Sought is a crystal among 14 films with (110) faces whose maximum atomic spin moment is 3.015 μB (within 0.100 μB). Candidates are calculated one after the other with LDA, using VASP 6.6.1. Prior to these calculations, the structures were relaxed with PBE. The density of states near the Fermi level of each candidate, known from earlier calculations, is listed in the table below.

```
candidate       crystal structure                     film  DOS within 0.2 eV of the Fermi level (states/eV per atom)
TiFe2Mo(110)               P4/mmm                    8.3 Å                                                       1.19
FeCoNi2B2(110)               Fmm2                    7.3 Å                                                       1.00
CoNiSi2(110)                 Pmm2                    6.6 Å                                                       0.63
AlFe3(110)                  Fm-3m                    4.1 Å                                                       0.92
ScTaFeCo(110)                P4mm                    8.7 Å                                                       0.79
Co3Ni2Si5(110)                  –  10 Å, Ni at the surface                                                       0.78
FeCo(110)               CsCl type                   12.1 Å                                                       0.83
Fe2NiRu(110)               P4/mmm                    8.4 Å                                                       1.74
Fe3Si(110)                  Fm-3m                    9.9 Å                                                       1.01
TiCrN2(110)                P4/mmm                    8.4 Å                                                       0.63
MnCo2Ni(110)                 Pmm2                    8.2 Å                                                       1.57
FeCoPd2(110)                 Pmmm                    8.8 Å                                                       1.11
CoSi(110)                       –  10 Å, Co at the surface                                                       0.79
Al2CoNi(110)                    –  10 Å, Al at the surface                                                       0.61
```

For films with (110) faces, earlier results indicate that the maximum atomic spin moment is mostly larger when the density of states near the Fermi level is higher. This trend was applied when selecting candidates.

A first calculation for Al2CoNi(110) yields 0.029 μB.

The result is below the target. MnCo2Ni(110), whose density of states near the Fermi level is higher (1.57 states/eV per atom), is calculated next, and 3.448 μB is obtained.

The result is above the target. FeCoPd2(110), whose density of states near the Fermi level is lower (1.11 states/eV per atom), is calculated next, and 2.987 μB is obtained.

This crystal matches the target of 3.015 μB within the tolerance and is taken as the result of the search.